## Finding the biaxial strain in the (0001) plane that gives GaN (wurtzite) the desired c-axis lattice thermal conductivity at 300 K

The search described below seeks the biaxial strain in the (0001) plane at which GaN (wurtzite) has a c-axis lattice thermal conductivity at 300 K of 235 W/(m K), within 2 W/(m K), with every run done with PET-MAD-S 1.6 in UPET 0.3.1. Runs are available at -2.25, -1.5, -0.75 and 0 % and at no other settings, which means the setting in question can only be one of these.

At 0 %, the first value obtained is 203 W/(m K). The first run sat at one end of the available settings, and its value came out too low. That left settings on one side only, so the search moved to -1.5 %, which gave 236 W/(m K). Since the value is within the tolerance, the search ends at this run, having used two runs in total. By interpolation between the runs, exactly 235 W/(m K) would fall at about -1.455 %.